Which pressure gives BaSnO3 (cubic perovskite) the volume per atom I want

This page records a search for the pressure that brings the volume per atom of BaSnO3 (cubic perovskite) to 14.0 Å³ (tolerance 0.1 Å³), using rigid-ion Morse in LAMMPS. I have 0, 5, 10 and 20 GPa to choose from when setting up runs, and nothing in between.

I began with 20 GPa and got 12.7 Å³. The result so far is too low. Since pressure lowers the volume per atom, I moved to 10 GPa, which gives 13.3 Å³. A straight line through the last two runs reaches the target at about -1.7 GPa. The nearest setting available is 0 GPa, which gives 14.0 Å³. The target of 14.0 Å³ is met within the tolerance, and the search stops.